We vary the biaxial strain in the (0001) plane for Al2AsP (R3m). The goal is a density of 2.904 g/cm³, within 0.008 g/cm³. The calculations use WC in GPAW 26.7.0. Only a fixed set of settings is available. These are 0, +1.2, +2.4 and +3.6 %.

We start at 0 %. The result is 3.061 g/cm³.

So far the result is too high. Since stretching a crystal usually lowers its density, we move to +2.4 %. The result is 2.957 g/cm³.

By a straight line through the last two points, the target lies at about +3.6 %. We run at +3.6 %, the nearest setting. This gives 2.906 g/cm³.

This value is close enough to the target. No further runs are needed.